# Locating the share of Mg replaced by Cd at which MgO (rock salt) attains a target transverse speed of sound

For MgO (rock salt), the share of Mg replaced by Cd required for a transverse speed of sound of 4.13 km/s within 0.20 km/s is located by successive MACE-MPA-0 runs in MACE. Calculations are available only at the following settings: 0, 25, 50, 75 and 100 %.

The first run, at 50 %, gives 3.30 km/s.
The value falls short of the target, and the direction of change is not yet known. A run at 100 % gives 2.32 km/s.
A straight line through the last two runs reaches the target at about 8 %. The nearest available setting, 0 %, gives 5.74 km/s.
The target lies between the results at 0 % and 50 %. The intermediate setting 25 % gives 4.07 km/s.
Result: 25 %, giving 4.07 km/s (target 4.13 km/s). Total: four runs.